**Finding the pressure that gives MnFeNiPt (Cmmm) a chosen density**

At which pressure does the density of MnFeNiPt (Cmmm) reach 12.59 g/cm³? We allow a tolerance of 0.01 g/cm³ and find the answer with PET-OMat-S calculations in UPET. We cannot choose any setting we like here. The only ones we can run are 0, 1.5, 3 and 4.5 GPa.

As a starting point we choose 0 GPa, and the calculation gives 12.49 g/cm³. Let us use what we know from physics. The current value is too low, and pressure raises the density. That points us toward 1.5 GPa, and the calculation gives 12.56 g/cm³.

The last step went the right way but not far enough, so the next run is at 3 GPa, further on. It gives 12.63 g/cm³. The search stops here with no match. A straight line between the results for 1.5 GPa and 3 GPa reaches 12.59 g/cm³ at about 2.1 GPa, but those two neighbouring settings are the nearest we can use, and neither result is within the tolerance. The closer one is 1.5 GPa, at 12.56 g/cm³.